**Which of the crystals of three elements has the wanted density of states near the Fermi level**

Which of 10 crystals of three elements has a density of states near the Fermi level of 0.41 states/eV per atom, within 0.01 states/eV per atom? Calculations in the unnamed plane-wave code with HSE06 answer this, one candidate after another. The geometries come from an earlier relaxation with r2SCAN+rVV10, a separate method.

For every candidate, the mean atomic mass is known beforehand. The following table gives it.

```
candidate          mean atomic mass (u)
Ga2Fe2O5 (P-3m1)                   36.8
In2Ge2Te5 (P-3m1)                 112.5
PtMoTe4 (P-6m2)                   133.6
MoSnTe4 (P-6m2)                   120.8
TaPt2S6 (C2/m)                     84.8
In2Ge2S5 (P-3m1)                   59.5
Zr2TaS6 (C2/m)                     61.8
TaMo2S6 (C2/m)                     62.8
MnGeTe3 (R-3)                     102.1
NbMoTe4 (P-6m2)                   116.5
```

Among crystals of three elements, a higher mean atomic mass mostly goes with a higher density of states near the Fermi level. Earlier results show this. We use it to choose the next candidate. We start with Zr2TaS6. The calculation gives 0.24 states/eV per atom. The value lies below the target. So the next candidate should have a higher mean atomic mass. We take NbMoTe4, whose mean atomic mass is 116.5 u. The result is 0.41 states/eV per atom. This is within the tolerance of the target. This crystal is the one we were looking for.